# Control of maximum zone-centre phonon frequency without LO shift in LaB6 (Pm-3m) by pressure

In this example, runs with PBEsol in VASP are made at different settings of pressure until the maximum zone-centre phonon frequency without LO shift of LaB6 (Pm-3m) lies within 5 cm⁻¹ of 1354 cm⁻¹. For this question, the available settings are 0, 2.5, 5, 7.5 and 10 GPa only.

Starting at 0 GPa, the calculation gives 1292 cm⁻¹. Since the first run sat at the end of the available range and fell short of the target, the remaining candidates all lie on one side. 2.5 GPa is taken next and yields 1317 cm⁻¹. The last step went in the right direction but not far enough. The next run is at 5 GPa, further on, and gives 1341 cm⁻¹. A linear estimate gives about 6.4 GPa. The next run uses the nearest available setting, 7.5 GPa, and yields 1364 cm⁻¹. Thus no setting qualifies. The target of 1354 cm⁻¹ is bracketed by 5 GPa and 7.5 GPa, adjacent in the list of settings, and both fall outside the tolerance. Closest: 7.5 GPa, with 1364 cm⁻¹. Linear interpolation between the two results: about 6.4 GPa.